# Finding the thickness of a film with (100) faces that gives Ga3Co (P4_2/mnm) a chosen work function

We want the thickness of a film with (100) faces at which Ga3Co (P4_2/mnm) has a work function of 4.214 eV, within 0.010 eV. To find it, runs are made with PBE in GPAW 26.7.0. The choice of settings is limited to 6.3, 9.4, 12.5 and 15.7 Å, and no further values can be calculated.

A first calculation at 9.4 Å yields 4.388 eV. That is too high, and one run does not show which way to go, so a second run is made at 15.7 Å. It gives 4.486 eV. The last step led away from the target, so we change direction and run at 6.3 Å. The result is 4.216 eV. The result falls within the tolerance, so no further runs are needed. In all, three runs were made.

All of the runs set out above are collected in the following table, in the order in which they were made.

\begin{tabular}{lr}
\hline
thickness (Å) & work function (eV) \\
\hline
9.4 & 4.388 \\
15.7 & 4.486 \\
6.3 & 4.216 \\
\hline
\end{tabular}